Target: minimum direct gap of 2.465 eV for La2SeO2 (P-3m1), within 0.020 eV. Setting to vary: strain along [0001] under uniaxial stress. Calculations with LDA in FLEUR MaX-R8.1. Structures were relaxed beforehand with a different method, PBEsol. Settings are limited to -2, -1, 0, +1 and +2 %. Other values cannot be run.

Initial setting 0 %. Got 2.393 eV.

Under the target. A second setting is needed, +1 %. Result is 2.308 eV.

A line through the last two points hits the target near -0.8 %. Closest option is -1 %. Got 2.477 eV.

The result is within the tolerance. The search is finished after three runs.